# Screening of crystals that contain aluminium for a chosen shear modulus

Calculations with MACE-MPA-0 (MACE 0.3.16) were run on one candidate after the other to find which of 14 crystals that contain aluminium has a shear modulus of 21.9 GPa, with a tolerance of 3.0 GPa. Each candidate's formation energy has been obtained in earlier calculations. The values are summarised in the following table.

```
candidate     structure  formation energy (eV/atom)
BaAl2SnO6        P4/mmm                     -2.3668
Ti2AlGa          P4/mmm                     -0.4518
Al2RhRu         Heusler                     -0.9256
AlGaInSb3            Cm                     -0.1436
Al7Co2Ni2Cu4       P3m1                     -0.1536
Al2AsP             R-3m                     -0.2829
Al2TeC            I-42d                     -0.1609
Al4BiSbAs2          R3m                     -0.2127
AlNO4            P3_221                     -1.1078
AlIn3Sb3N           R3m                     -0.0358
Mn3AlC            Pm-3m                     -0.2630
Mn3Al5Cu3Hg        P4mm                     -0.1575
AlGa5N6            P31m                     -0.6904
AlPt2Mo            Pmm2                     -0.5585
```

Earlier results for crystals that contain aluminium show that those with a higher formation energy mostly have a lower shear modulus. This trend guided the choice of candidates.

1. The search opens with BaAl2SnO6, whose shear modulus comes out at 36.8 GPa.
2. The value lies above the target. The search therefore moves to AlNO4, whose formation energy of -1.1078 eV/atom is higher, and obtains 43.8 GPa.
3. This step, to AlNO4, took the result away from the target despite the rule of thumb, and the formation energy is therefore not all that matters. As the value is above the target, AlGa5N6 is chosen next for its higher formation energy of -0.6904 eV/atom, and it gives 102.5 GPa.
4. Contrary to the rule of thumb, the value for AlGa5N6 lies further from the target, which indicates that the formation energy alone does not decide the outcome. As the value is above the target, AlIn3Sb3N is chosen next for its higher formation energy of -0.0358 eV/atom, and it gives 16.1 GPa.
5. Joining the last two results by a straight line gives an estimated formation energy of about -0.0797 eV/atom, and AlGaInSb3, with -0.1436 eV/atom, is the closest candidate left. Its result is 22.7 GPa.

Hence this crystal is the one being looked for, and no further candidates need to be examined.